Searching among crystals of space group P4/mmm for a target Young's modulus

Using SevenNet-0 in SevenNet 0.13.0, we compute the Young's modulus of 10 crystals of space group P4/mmm one by one until a candidate reaches 229.52 GPa within 6.00 GPa. Earlier calculations give the following values of mean nearest-neighbour distance for the candidates.

| candidate | mean nearest-neighbour distance (Å) |
|---|---|
| Ba2LiGaO4 | 2.13 |
| La3Al2FeO9 | 2.07 |
| BeFeNi2 | 2.34 |
| KLaRu2O6 | 2.14 |
| Mn6InSnC2 | 2.12 |
| MgZnS2 | 2.58 |
| TiPbSeO2 | 2.28 |
| CaYAsS | 2.87 |
| BaNb2PbO6 | 2.23 |
| TiSiPb2O6 | 2.03 |

The choice of candidates follows a trend seen in earlier results for crystals of space group P4/mmm. In these, a larger mean nearest-neighbour distance usually comes with a lower Young's modulus.

1. Our first calculation, for BeFeNi2, gives 80.99 GPa.
2. Since the result is too low, the next candidate has a smaller mean nearest-neighbour distance. TiSiPb2O6 (2.03 Å) gives 230.56 GPa.

This crystal fulfils the criterion, which concludes the search.